Selecting from crystals of two elements by Drude plasma energy

We search 9 crystals of two elements for a Drude plasma energy of 8.45 eV. The tolerance is 0.10 eV. Candidates are calculated one after the other with PBEsol in the unnamed code. The table lists the Fermi velocity of each candidate, taken from earlier calculations.

```
candidate  structure  mean Fermi velocity (×10⁵ m/s)
TiCu2         P6/mmm                            4.10
Ta2V          I4/mmm                            4.05
WP           WC type                            6.89
NbW2           P-3m1                            8.05
SrSi2         P6/mmm                            6.25
SiGe2       fluorite                           11.88
ScC2          P6/mmm                            6.53
NbMo3         P4/mmm                            7.19
AuSn            Cmcm                           10.06
```

For crystals of two elements, Fermi velocity and Drude plasma energy mostly rise together in earlier results. A higher Fermi velocity therefore suggests a higher Drude plasma energy.

The first candidate is SiGe2. Its Drude plasma energy comes out at 10.34 eV.

This is too high, so a crystal with a lower Fermi velocity is next: NbW2, with 8.05 ×10⁵ m/s. It gives 7.79 eV.

Since the value is too low, we try AuSn. Its Fermi velocity of 10.06 ×10⁵ m/s is higher. The result is 8.47 eV.

This crystal is the one sought, and the search stops.